We searched for the biaxial strain in the (0001) plane that gave ZrMoN2 (P-6m2) a maximum zone-centre phonon frequency without LO shift of 587 cm⁻¹, within 3 cm⁻¹. The calculations used vdW-DF-cx in SIESTA. We could run the calculations at -0.5, 0, +0.5 and +1 % and at no other settings.

At 0 %, the first run gave 622 cm⁻¹. That was too high. One run did not show which way to go, so we tried -0.5 %. It gave 639 cm⁻¹. A straight line through the last two runs reached the target at about +1.03 %. The nearest available setting was +1 %. It gave 588 cm⁻¹. This lay within the tolerance of the target, so we stopped.